# Which of the crystals of space group P3m1 that contain phosphorus has the wanted formation energy

Among 11 crystals of space group P3m1 that contain phosphorus, we look for a formation energy of -0.60 eV/atom, within 0.04 eV/atom. Calculations with PBEsol in VASP handle one candidate at a time. For every candidate, the mean atomic mass is already known:

| candidate | mean atomic mass (u) |
|---|---|
| B4Sb2AsP | 49 |
| GaInAsP3 | 59 |
| LiCrPBr | 42 |
| Ga8Sb7P | 90 |
| Ca2PCl | 37 |
| In2B2Sb3P | 81 |
| LiPSO | 21 |
| CaGeP2 | 44 |
| In6Sb4AsP | 107 |
| BaCd2SbP | 103 |
| LaAlP2 | 57 |

The choice of candidates draws on a trend seen in crystals of space group P3m1 that contain phosphorus. There, a higher mean atomic mass mostly goes with a higher formation energy.

1. The search opens with In6Sb4AsP. Its formation energy is -0.08 eV/atom.
2. The result is too high. The next pick is In2B2Sb3P, with a lower mean atomic mass of 81 u. It returns 0.31 eV/atom.
3. Against expectation, the result for In2B2Sb3P drifts away from the target. So the mean atomic mass is only part of the picture. The search carries on. We're over the target, so the next candidate should have a lower mean atomic mass. LiCrPBr has 42 u, and it comes out at -0.63 eV/atom.

That result is close enough to the target of -0.60 eV/atom. The search ends with this crystal.